Target: a density of 5.869 g/cm³ for Sb2TeSeS (R3m), within 0.008 g/cm³. Calculations with PBE+D3(BJ) in CP2K search over biaxial strain in the (0001) plane. Only the settings -0.75, 0, +0.75 and +1.5 % are available for runs.

A first calculation at 0 % yields 5.924 g/cm³. The current value is too high. As stretching a crystal usually lowers its density, the search steps to +0.75 % and obtains 5.883 g/cm³.

The last step went the right way but not far enough. At +1.5 %, further on, the result is 5.845 g/cm³. The target of 5.869 g/cm³ lies between the results for +0.75 % and +1.5 %, the two neighbouring settings, and is matched by neither within tolerance, so no setting is found. +0.75 % is closest, with 5.883 g/cm³. A linear estimate between them gives about +1.03 %.